How the share of Si replaced by Ge changes the lattice parameter b of W2MoSi6 (C222)

The target is a lattice parameter b of 8.413 Å for W2MoSi6 (C222). A deviation of up to 0.020 Å is acceptable. We change the share of Si replaced by Ge and calculate with PBE in GPAW 26.7.0. Only the following settings can be chosen for a run: 0, 16.7, 50, 83.3 and 100 %.

At 83.3 %, the first calculation yields 8.354 Å.

This value is too low. One run does not tell us which way to go. So we make a second run at 16.7 %, which gives 8.075 Å.

From the last two runs, a linear estimate gives about 97 %. The nearest available setting is 100 %. It yields 8.411 Å.

This is within the tolerance. So the search stops here.